Among 12 films that contain sulfur, we look for one with an electron affinity of 4.93 eV within 0.06 eV. The electron affinity is calculated for one candidate at a time with WC in SIESTA. The geometries used here come from an earlier relaxation with PBE.

The table below gives the band gap of each candidate. All values come from earlier calculations.

| candidate | crystal structure | film | band gap (eV) |
|---|---|---|---|
| HfSnS4(110) | I4_1/a | 4.4 Å | 1.20 |
| MgCd4TeS4(100) | I-4m2 | 8.6 Å | 1.26 |
| PdSeS(100) | Pca2_1 | 11.7 Å | 0.45 |
| InCuSeS(11-20) | P3m1 | 4.0 Å | 1.15 |
| Na4SnS4(001) | P-42_1c | 3.5 Å | 2.20 |
| Pb3SeS2(100) | Imm2 | 8.6 Å | 1.17 |
| CdZnS2(11-20) | R3m | 4.0 Å | 2.69 |
| CaBe2CS(11-20) | P3m1 | 5.1 Å | 1.18 |
| Ba2ScTaS6(11-20) | R-3 | 14.1 Å | 0.86 |
| HfReTe2S2(110) | Imm2 | 5.3 Å | 0.46 |
| Sn2Pb3SeS4(11-20) | R3m | 8.5 Å | 1.09 |
| Mg3HgSeS3(11-20) | P3m1 | 4.1 Å | 2.72 |

The choice of candidates is guided by earlier results for films that contain sulfur. In these, the electron affinity is mostly smaller when the band gap is larger.

1. The first calculation, for HfSnS4(110), gives 4.60 eV.
2. The result is below the target. A smaller band gap is chosen next: Ba2ScTaS6(11-20), with 0.86 eV, which gives 4.96 eV.

This value is within the tolerance. The search ends with this crystal, after two runs.